## Finding the pressure that gives ZnAu (CsCl type) a chosen Fermi velocity

At which pressure does the Fermi velocity of ZnAu (CsCl type) reach 14.69 ×10⁵ m/s, within 0.01 ×10⁵ m/s? This section answers the question with PBEsol calculations in Quantum ESPRESSO 7.5. The set of allowed settings is limited to 0, 5, 10 and 15 GPa.

As a starting point, we take 0 GPa. The result is 14.55 ×10⁵ m/s.

The first run was made at an extreme setting, and the result was below the target. This leaves settings on one side only. We therefore try 10 GPa next and obtain 14.69 ×10⁵ m/s. This meets the tolerance, and the search finishes.